# Identification of a crystal with a prescribed elastic constant C33 among crystals of space group P-3m1

Which of 8 crystals of space group P-3m1 has an elastic constant C33 of 82.33 GPa, within 10.00 GPa, is examined here with PET-OMat-S in UPET 0.3.1, the elastic constant C33 being calculated for one candidate at a time.

Earlier calculations provide the mean nearest-neighbour distance for each candidate, as summarized below.

```
candidate    mean nearest-neighbour distance (Å)
TiAlMoC                                    2.279
ZrHf2WN4                                   2.263
Ge3C                                       2.122
Ti4Sn2CN                                   2.331
CuAu2Pt3Sn6                                2.728
In3Ag5                                     2.967
Ag5AuSn6                                   2.870
YAlN2                                      2.243
```

For crystals of space group P-3m1, it is known from earlier results that the elastic constant C33 is mostly lower where the mean nearest-neighbour distance is larger. This relation served as a guide in the search. For CuAu2Pt3Sn6, the first crystal calculated, the elastic constant C33 comes out as 163.35 GPa. This result is too high, so a crystal with a larger mean nearest-neighbour distance is taken next: Ag5AuSn6, with a mean nearest-neighbour distance of 2.870 Å. It gives 92.57 GPa. From a straight line through the last two points, the target is expected near a mean nearest-neighbour distance of 2.891 Å. Among those remaining, In3Ag5 (2.967 Å) is nearest, and its calculation gives 76.17 GPa. This crystal meets the target within the tolerance and is thus the one being looked for.